I am looking for a crystal among 11 crystals that contain zinc whose band gap is 3.230 eV, give or take 0.100 eV. Each candidate is calculated separately with HSE06+D3(BJ)-ATM in the unnamed plane-wave code. The crystal structures were relaxed beforehand with PBEsol.

I start from the mean atomic mass, which is available for all candidates:

```
candidate   structure  mean atomic mass (u)
Zn3CdS4          Amm2                    55
ZnO          wurtzite                    41
Mg2Zn3Se5         R3m                    64
TiZnO3            R-3                    32
MgZnSe2           R3m                    62
ScZnAlO4          R3m                    29
MgZnCdO3         P3m1                    42
Ti2ZnCdO6          R3                    37
MgZn2Cd3O6       P3m1                    49
Mg2Zn3Te5         R3m                    88
Zn3CdS2O2        Amm2                    51
```

Earlier results for crystals that contain zinc show that those with a higher mean atomic mass mostly have a smaller band gap. This relation guides the choice among the candidates.

For MgZn2Cd3O6, the first candidate, I get 1.834 eV. Below the target, so next comes ScZnAlO4, whose mean atomic mass is lower at 29 u. It gives 5.096 eV. From the last two runs, a straight line reaches the target at a mean atomic mass of about 40 u. I took ZnO (41 u), the nearest one left, and got 2.534 eV. The straight line through the last two results meets the target near a mean atomic mass of 38 u, so I ran Ti2ZnCdO6, whose mean atomic mass of 37 u is the closest left. It gives 4.769 eV. After four runs, I have no candidate to propose. The results and the rule I followed point to a mean atomic mass between 37 u and 41 u for the wanted crystal, yet every untried candidate lies outside that range. Of the crystals computed, ZnO came closest, with 2.534 eV.